Using SevenNet-0 in SevenNet 0.13.0, we look for the strain along [001] under uniaxial stress that gives BaSrZr2O6 (Amm2) a mean nearest-neighbour distance of 2.236 Å, within 0.002 Å. For this question the available settings are -2.4, -1.2, 0, +1.2 and +2.4 %, and the answer must be drawn from among them.

We begin at 0 % and obtain 2.240 Å. Too high, then. To learn which way the value moves, a second run is made at -1.2 %, yielding 2.244 Å. A straight line through the last two runs reaches the target at about +1.2 %. The nearest setting available is +1.2 %, which gives 2.235 Å. That is within the tolerance, and the search stops here.